Finding the share of As replaced by Sb that gives Ga4In2As5P (Pm) a target estimated Vickers hardness

For Ga4In2As5P (Pm), the share of As replaced by Sb is varied until the estimated Vickers hardness reaches 3.30 GPa within 0.07 GPa. Each run is a SevenNet-l3i5 calculation in SevenNet 0.13.0. The data set covers 20, 60, 80 and 100 % and no intermediate settings.

First, at 100 %: 2.78 GPa.

Starting from an end of the range produced a value that was too low, so all remaining candidates lie on one side. Next in line is 80 %, with a result of 3.00 GPa.

Drawing a straight line through the last two results puts the target near 53 %. The closest setting on offer, 60 %, gives 3.30 GPa.

Since this lies within the tolerance of the target, no further runs are needed.